Which of 11 crystals that contain magnesium has a minimum direct gap of 3.57 eV, within 0.10 eV? Candidates are calculated one after another with HSE06@PBE in GPAW. Prior to these calculations, the structures had been relaxed with r2SCAN.

The mean atomic mass, already known for each candidate, is listed below.

```
candidate    structure  mean atomic mass (u)
MgZnMo2O8           P2                  34.1
MgCd5SeS5         P31m                  68.8
Mg3Te2Se          Imm2                  67.8
MgSiAs2O8         Amm2                  27.5
MgBe2As2         P-3m1                  38.4
MgZnGa4O8        F-43m                  35.5
MgSe         rock salt                  51.6
K2MgI4          I4/mmm                  87.2
K2MgCl4         I4/mmm                  34.9
MgGeO3             R32                  29.0
Mg2Zn4Te3S3         Cm                  65.8
```

The choice is guided by a trend seen in earlier results for crystals that contain magnesium: as the mean atomic mass rises, the minimum direct gap mostly falls. MgSiAs2O8 is calculated first, giving 4.29 eV. This is too high, so a crystal with a higher mean atomic mass is taken next: MgZnGa4O8, with 35.5 u. It gives 4.75 eV. Contrary to the rule of thumb, MgZnGa4O8 lies further from the target, which shows that the mean atomic mass alone does not decide. The search goes on. Since the value is too high, MgSe is calculated next for its higher mean atomic mass of 51.6 u. The result is 3.55 eV. This matches 3.57 eV within the tolerance, so the search is concluded with this crystal.